Calculations with MACE-MPA-0 in MACE 0.3.16 were used to find the biaxial strain in the (110) plane that brought the volume per atom of CaCoNiAs2 (I-4m2) to 16.701 Å³, within 0.040 Å³. Settings available for the runs: -2, -1, 0, +1 and +2 %. Nothing in between could be run.

First run at 0 %: 16.590 Å³. Result too low. Because stretching a crystal usually gives it more volume, the search moved to +1 %, which returned 16.765 Å³. Neither 0 % nor +1 % gave a result within the tolerance, although the target of 16.701 Å³ fell between them and no setting lay between the two. The nearest result was 16.765 Å³, from +1 %. Interpolating linearly between them gave an estimate of about +0.6 %.